The task is to pick out, from 14 crystals that contain tantalum, one with a volume per atom of 11.397 Å³ within 0.200 Å³. The candidates are calculated singly with MACE-MPA-0 in MACE.

Here is the mean atomic mass of each candidate, which we already know:

| candidate | structure | mean atomic mass (u) |
|---|---|---|
| Ta2B | I4/mcm | 124.24 |
| TaNbBi2O8 | P2 | 68.32 |
| TaNb3C2N2 | Pmm2 | 63.96 |
| Ca2TiTaO6 | Fm-3m | 40.50 |
| TaNb2CN2 | C2/m | 67.80 |
| Ta3W4 | I4mm | 182.60 |
| TaCo3 | I4/mmm | 89.44 |
| TaSO | Pmn2_1 | 76.34 |
| HfTa2SiC2 | P-3m1 | 98.75 |
| BaSrScTaO6 | P4/nmm | 54.69 |
| Ta2ZnSi | Pmmm | 113.84 |
| HfTa3Se8 | Pmmm | 112.76 |
| TaV3C4 | Pm-3m | 47.73 |
| ScTaO4 | P-1 | 48.32 |

Earlier results for crystals that contain tantalum show that those with a higher mean atomic mass mostly have a larger volume per atom. We use this to guide the choice.

The first candidate is TaNbBi2O8, and it gives 13.905 Å³.

That is too high, so we moved to a crystal with a lower mean atomic mass: TaV3C4, at 47.73 u. It gives 9.622 Å³.

The straight line through the last two results reaches the target at a mean atomic mass of about 56.26 u, so BaSrScTaO6, with 54.69 u, is next. It comes out at 14.024 Å³.

The result is above the target, so the next pick has a lower mean atomic mass. That is ScTaO4, with 48.32 u, and it gives 11.325 Å³.

This is the one we were looking for, found after four runs.